### Band gap of crystals that contain magnesium: search for a target value

The aim was to find which of 16 crystals that contain magnesium had a band gap of 0.640 eV, within 0.100 eV. The band gap was calculated for one candidate at a time with PBEsol in SIESTA 5.4.2. Earlier calculations had already given the formation energy of every candidate. These values are listed below.

<table>
<tr><th>candidate</th><th>formation energy (eV/atom)</th></tr>
<tr><td>Mg2Cd3O5 (Imm2)</td><td>-1.72</td></tr>
<tr><td>MgHgSe2 (P6_3mc)</td><td>-0.75</td></tr>
<tr><td>MgSnN2 (I-42d)</td><td>-0.56</td></tr>
<tr><td>MgOsO3 (R-3)</td><td>-1.71</td></tr>
<tr><td>MgZnSi2O6 (Cm)</td><td>-2.62</td></tr>
<tr><td>Mg2SiSnN4 (Ama2)</td><td>-0.89</td></tr>
<tr><td>Mg3CdO4 (P-43m)</td><td>-2.27</td></tr>
<tr><td>Mg2CdO3 (I4/mmm)</td><td>-2.21</td></tr>
<tr><td>MgSnAs2 (Ima2)</td><td>-0.12</td></tr>
<tr><td>Mg2NF (R3m)</td><td>-1.61</td></tr>
<tr><td>MgNb3 (Fm-3m)</td><td>0.31</td></tr>
<tr><td>MgO (zinc blende)</td><td>-2.66</td></tr>
<tr><td>MgPbSeS (P3m1)</td><td>-0.79</td></tr>
<tr><td>Mg3Zn2O5 (Immm)</td><td>-2.42</td></tr>
<tr><td>MgCd3SeS3 (R3m)</td><td>-0.86</td></tr>
<tr><td>Mg2Cu2CO (R3m)</td><td>-0.19</td></tr>
</table>

Among crystals that contain magnesium, earlier results had shown that the band gap was mostly smaller where the formation energy was higher. The candidates were picked with this in mind. First, Mg2CdO3 was calculated: 1.131 eV. The result was too high. Next came Mg2Cd3O5, with a higher formation energy of -1.72 eV/atom, which gave 0.643 eV. This one fell within the tolerance and was taken as the result of the search for 0.640 eV.